The task is to find, among 10 crystals of space group Pmmm, a crystal with a bulk modulus of 157 GPa, within 4 GPa. The bulk modulus is computed for one candidate after another, using MACE-MPA-0 in MACE. Before starting, we collect the volume per atom of each candidate. These results come from earlier calculations and appear in the table below.

```
candidate    volume per atom (Å³)
Nb3WO8                       12.3
YSc2InN4                     12.7
TaInB4                       10.2
Fe5Ni4Pt                     12.0
Zr4CN3                       12.4
NbMnB4                        8.7
HfTiV2O8                     11.1
LiLaCdP2                     20.3
Hf4AlGa3                     18.4
Ti4TaAl9Mo2                  15.7
```

Among crystals of space group Pmmm, a larger volume per atom mostly goes with a lower bulk modulus. This is known from earlier results. It helps us choose the next candidate. The first candidate is HfTiV2O8. Its bulk modulus comes out as 206 GPa. That value is too high. A larger volume per atom should help, so we try YSc2InN4 (12.7 Å³). The result is 179 GPa. Too high. Next comes Ti4TaAl9Mo2, with a larger volume per atom of 15.7 Å³. It yields 158 GPa. This lies within the tolerance. The search therefore stops at this crystal.